Target: a maximum atomic spin moment of 1.37 μB for MnGa4 (Im-3m), within 0.01 μB. Setting to vary: biaxial strain in the (001) plane. Each value is calculated with PBE in GPAW 26.7.0. The setting is limited to a fixed set. It can take 0, +1.2, +2.4 and +3.6 %, and nothing in between.

The search begins at 0 %, where the value is 1.20 μB. As the first run was made at an end of the range and fell short, there is just one direction left to explore. Trying +2.4 % gives 1.31 μB. The linear estimate from the last two runs is about +3.7 %. We take +3.6 %, the closest available setting. The result is 1.37 μB. The result lies within the tolerance, so the search is over.

Table of runs, in the order made:

```
strain (%)	max. spin moment of an atom (μB)
0	1.20
2.4	1.31
3.6	1.37
```